## Selecting a crystal from crystals that contain lithium by its band gap

I search 8 crystals that contain lithium for a band gap of 3.1 eV, within 0.1 eV, calculating each candidate in turn with LDA in FLEUR MaX-R8.1. For the structures, I used the result of a relaxation with PBEsol done before these runs.

Below, each candidate is listed with its mean atomic mass, which I already have.

| candidate | structure | mean atomic mass (u) |
|---|---|---|
| LiPdPt3 | P2_1/m | 139.7 |
| LiIn2Pt | Heusler | 107.9 |
| LiTaO3 | P4/mbm | 47.2 |
| Li4ZrTiO6 | C2 | 21.9 |
| Li3Sb | Fm-3m | 35.6 |
| LiCl | rock salt | 21.2 |
| Li2CrSe2 | P-4m2 | 44.8 |
| LiAg | CsCl type | 57.4 |

In earlier results for crystals that contain lithium, the band gap mostly went down when the mean atomic mass went up. This guides the search.

1. The search begins with Li2CrSe2. Its band gap is 0.0 eV.
2. Too low, so I move to a lower mean atomic mass and pick LiCl (21.2 u). The result is 6.2 eV.
3. Linear estimate from the last two runs: a mean atomic mass of about 33.0 u. Of those left, Li3Sb (35.6 u) is nearest and gives 0.7 eV.
4. From the last two results, a linear estimate puts the target at a mean atomic mass of about 29.3 u. Among the remaining crystals, Li4ZrTiO6 is closest with 21.9 u. It gives 2.9 eV.

After four runs, I stopped the search at this point. The results so far and the rule guiding the search place the wanted crystal at a mean atomic mass between 21.2 u and 21.9 u, yet none of the candidates I have not tried falls in that interval. The closest result was that of Li4ZrTiO6, at 2.9 eV.